Target: an elastic constant C11 of 78 GPa, within 10 GPa. Candidates: 10 crystals of space group I-4m2. I calculate them one by one with PET-OMat-S, in UPET.

From previous calculations, the candidates have the following mean nearest-neighbour distances:

| candidate | mean nearest-neighbour distance (Å) |
|---|---|
| NbAl2Ir | 2.749 |
| Hf2TiSiO8 | 1.793 |
| CeFeCoP2 | 2.375 |
| CoNi2Cu | 2.484 |
| YScIn2N4 | 2.286 |
| AlB2AsP2 | 2.097 |
| VMoC | 2.005 |
| Mg5Se3S2 | 2.527 |
| Zn2HgSe2S | 2.478 |
| ZrPdRuSi2 | 2.495 |

For crystals of space group I-4m2, I know from earlier results that the elastic constant C11 is mostly lower when the mean nearest-neighbour distance is larger. I pick candidates accordingly. CoNi2Cu comes first. It gives 243 GPa. Too high. Moving to a larger mean nearest-neighbour distance, the next choice is Mg5Se3S2 (2.527 Å), which yields 76 GPa. This crystal meets the target. Done after two runs.